**Locating the biaxial strain in the (0001) plane at which GeC (P6_3mc) reaches the wanted density**

Goal: find the biaxial strain in the (0001) plane at which the density of GeC (P6_3mc) reaches 6.144 g/cm³, within 0.020 g/cm³. We run PBEsol calculations in Quantum ESPRESSO 7.5. The only settings we can calculate are -2, -1, 0, +1 and +2 %.

At -1 % the calculation returns 6.028 g/cm³. So far the value is too low, and stretching a crystal usually lowers its density. This points to -2 % as the next setting. It gives 6.137 g/cm³. This meets the target of 6.144 g/cm³, so no further runs are needed.